### Search over strain along [001] under uniaxial stress for a set transverse strain in GaInP2 (P-4m2)

r2SCAN calculations in VASP 6.6.1 are used to find the strain along [001] under uniaxial stress that gives GaInP2 (P-4m2) a transverse strain of -0.15 %. A result within 0.03 % counts as a match. The settings that can be computed are -1, -0.5, +0.5 and +1 %.

The search starts at -0.5 %. The result there is 0.17 %. The value so far is too high. It is known that a crystal that is stretched in one direction usually shrinks across it. The next setting is therefore +0.5 %. It gives -0.17 %. The search ends here, after two runs. The result is within the tolerance.